The question was at which biaxial strain in the (001) plane the volume per atom of Zr3GeO8 (I-42m) would come to 11.15 Å³, with a tolerance of 0.02 Å³. Calculations with PET-OMat-S+D3(BJ) in UPET were used to answer it. Runs could be carried out only at 0, +0.8, +1.6 and +2.4 %.

The first run, at +2.4 %, gave 11.40 Å³. The result was too high, and it is known that stretching a crystal usually gives it more volume. The search therefore moved to +1.6 %, which gave 11.28 Å³. A straight line through the last two runs reached the target at about +0.73 %. The nearest available setting was +0.8 %, which gave 11.16 Å³. This was within the tolerance, and the search ended there.